The goal is a volume per atom of 24.356 Å³ for MgCdS2 (R3m), give or take 0.060 Å³. The question is what biaxial strain in the (0001) plane gets there. We use PBE calculations in GPAW 26.7.0 to find out. Runs were possible at a fixed set of settings only. These were -2, -1, 0, +1 and +2 %.

A first calculation at -1 % gives 24.167 Å³.

The current value is too low. Here the physics helps, since stretching a crystal usually gives it more volume. The next setting is therefore +1 %. It gives 24.754 Å³.

Draw a straight line through the last two points. It reaches the target near -0.4 %. At 0 %, the nearest option, the result is 24.460 Å³.

The best the search can offer is 0 %, with 24.460 Å³. It is not within the tolerance. The target of 24.356 Å³ lies between the results for the neighbouring settings -1 % and 0 %. On a straight line between those results, it would be reached at about -0.4 %.